The aim is to find the biaxial strain in the (010) plane at which TiVSi4 (Amm2) has a volume per atom of 13.55 Å³ to within 0.04 Å³. Each run is a PET-OMat-S calculation in UPET. No settings other than -2.4, -1.2, 0, +1.2 and +2.4 % can be run.

A first calculation at +1.2 % returns 13.90 Å³.

The current value is too high. It is known that stretching a crystal usually gives it more volume. Accordingly, -1.2 % comes next and yields 13.54 Å³.

This is within the tolerance, so the search ends after two runs.

Exactly 13.55 Å³ would lie at about -1.13 %, interpolated between the runs.